Matching a prescribed in-plane Young's modulus within single layers

Which of 10 single layers has an in-plane Young's modulus of 105 N/m, to within 4 N/m? The in-plane Young's modulus is obtained candidate by candidate from PBE calculations in Quantum ESPRESSO. The table below lists the mean nearest-neighbour distance of each candidate, taken from earlier calculations.

| candidate | mean nearest-neighbour distance (Å) |
|---|---|
| MoSe2 | 2.541 |
| SnS2 | 2.598 |
| ZnCl2 | 2.488 |
| MnCl2 | 2.550 |
| WMoS4 | 2.414 |
| LiAlBr4 | 2.538 |
| InBr | 3.027 |
| GaN | 1.855 |
| SnPbI4 | 3.235 |
| TaS2 | 2.482 |

For single layers, previous results show a lower in-plane Young's modulus in most cases where the mean nearest-neighbour distance is larger. This relation directs the search.

Calculated first, MnCl2 has an in-plane Young's modulus of 30 N/m. As the result falls short of the target, the next candidate has a smaller mean nearest-neighbour distance. This is GaN, at 1.855 Å, which gives 110 N/m. As the result exceeds the target, the next candidate has a larger mean nearest-neighbour distance. This is WMoS4, at 2.414 Å, which gives 131 N/m. Against the expected trend, WMoS4 gives a result further from the target. The mean nearest-neighbour distance is evidently not the only factor, and the search goes on. Since the result is too high, MoSe2 is chosen next for its larger mean nearest-neighbour distance (2.541 Å). Its calculation yields 103 N/m. This crystal is therefore the one sought, and the search ends.